I want the strain along [111] under uniaxial stress that brings the transverse strain of TiN (rock salt) to -0.478 %, within 0.050 %, and I find it through r2SCAN calculations in the unnamed code. Only the following settings can be used for a run: -2, -1, +1 and +2 %.

Starting at -2 %, I get 0.507 %. The value so far is too high. Since a crystal that is stretched in one direction usually shrinks across it, I moved to +1 %, which gave -0.244 %. A straight line through the last two runs reaches the target at about +1.9 %. The nearest available setting is +2 %, which gives -0.474 %. So the answer is +2 %, with -0.474 %, found in three runs.